For Al5Ga3As8 (P3m1), the task is to tune the biaxial strain in the (11-20) plane until the density is 4.121 g/cm³, within 0.010 g/cm³. Each setting is calculated with PET-MAD-S 1.6 in UPET. We can run the calculation at -2.4, -1.2, 0, +1.2 and +2.4 %, but not at settings between these values.

The search begins at -1.2 %, with a result of 4.347 g/cm³. Our current value was too high. Physics helps here: stretching a crystal usually lowers its density. That fixes the side of the next setting, 0 %, and the run there gave 4.274 g/cm³. A straight line through the last two runs reaches the target at about +2.5 %. The nearest setting available is +2.4 %, and it gives 4.127 g/cm³. This result is inside the tolerance, so the search is complete.